**Finding the pressure at which InP (wurtzite) reaches a target minimum direct gap**

At which pressure the minimum direct gap of InP (wurtzite) comes to 0.591 eV, within 0.009 eV, is settled here by calculations with PBE in ABINIT. Within this work, runs are possible at 0, 0.5, 1 and 1.5 GPa and at no other settings.

A first run is made at 0 GPa and gives 0.479 eV. Because the opening run already used the outermost setting and came out too low, the search could move in one direction only. The next run used 1 GPa, with the result 0.570 eV. Since the last step did not go far enough, 1.5 GPa comes next, giving 0.613 eV. Neither of the adjacent settings 1 GPa and 1.5 GPa meets the tolerance, although the target of 0.591 eV lies between their results. The closest result belongs to 1 GPa, with 0.570 eV. A linear estimate between the two puts the crossing at roughly 1.24 GPa.